Finding the right ionisation energy among films with (11-20) faces

To find which of 9 films with (11-20) faces has an ionisation energy of 2.45 eV within 0.10 eV, we run vdW-DF calculations in SIESTA, one candidate at a time. We used crystal structures relaxed earlier with PBEsol.

From earlier calculations, we have the following values of band gap for the candidates.

| candidate | crystal structure | film | band gap (eV) |
|---|---|---|---|
| MgZn3O4(11-20) | P3m1 | 4.9 Å | 2.205 |
| AlGaO3(11-20) | R3c | 9.8 Å | 2.330 |
| GaAlN2(11-20) | P3m1 | 4.7 Å | 1.695 |
| ZnGeO3(11-20) | R-3 | 5.0 Å | 2.228 |
| Na3LiS4(11-20) | P-6m2 | 8.6 Å | 1.426 |
| AlGaAsP(11-20) | – | 8 Å, As at the surface | 1.224 |
| B2PN(11-20) | R3m | 7.2 Å | 0.398 |
| K4PdPt(11-20) | R-3m | 8.0 Å | 0.689 |
| NaInSe2(11-20) | R-3m | 7.9 Å | 1.934 |

Earlier work on films with (11-20) faces suggests a helpful rule for them: where the band gap is larger, the ionisation energy is mostly higher as well. This guides the choice. The search opens with Na3LiS4(11-20), and its ionisation energy is 4.04 eV. The last result is too high, which points to a crystal with a smaller band gap. For K4PdPt(11-20), with 0.689 eV, we get 2.52 eV. This candidate meets the target. For K4PdPt(11-20) we obtain 2.52 eV, and the search ends after two runs.